The search covers 12 crystals that contain strontium and seeks a band gap of 1.94 eV, within 0.20 eV. Each step is one r2SCAN calculation in the unnamed plane-wave code. Each candidate's formation energy, as found in earlier calculations, is given in the table.

```json
[
  {"candidate": "Sr2ZrSnO6", "structure": "P4/mmm", "formation energy (eV/atom)": -3.006},
  {"candidate": "Sr3Ti2RuO9", "structure": "P4/mmm", "formation energy (eV/atom)": -2.991},
  {"candidate": "SrZrSnPbO6", "structure": "F-43m", "formation energy (eV/atom)": -2.577},
  {"candidate": "Sr2GaSbO6", "structure": "I4/m", "formation energy (eV/atom)": -2.472},
  {"candidate": "Sr4Bi2PN", "structure": "Amm2", "formation energy (eV/atom)": -0.832},
  {"candidate": "Sr2NiTeO6", "structure": "I4/m", "formation energy (eV/atom)": -2.134},
  {"candidate": "Ba2SrCaO8", "structure": "Immm", "formation energy (eV/atom)": -2.014},
  {"candidate": "Sr2SnO4", "structure": "Cmce", "formation energy (eV/atom)": -2.644},
  {"candidate": "Sr2NiCuP2", "structure": "P-6m2", "formation energy (eV/atom)": -0.955},
  {"candidate": "SrMgTi2O6", "structure": "Fm-3m", "formation energy (eV/atom)": -3.099},
  {"candidate": "BaSrZrHfO6", "structure": "F-43m", "formation energy (eV/atom)": -3.601},
  {"candidate": "Ba2SrTi3O9", "structure": "Pm", "formation energy (eV/atom)": -3.425}
]
```

For crystals that contain strontium, a higher formation energy has mostly gone with a smaller band gap in earlier results, and the choice follows this. The search starts with Sr2ZrSnO6, which gives 3.42 eV. To lower the result, the next crystal has a higher formation energy: Sr2NiTeO6, −2.134 eV/atom, giving 1.80 eV. This matches the target of 1.94 eV, so this crystal is the one sought. The search ends after two runs.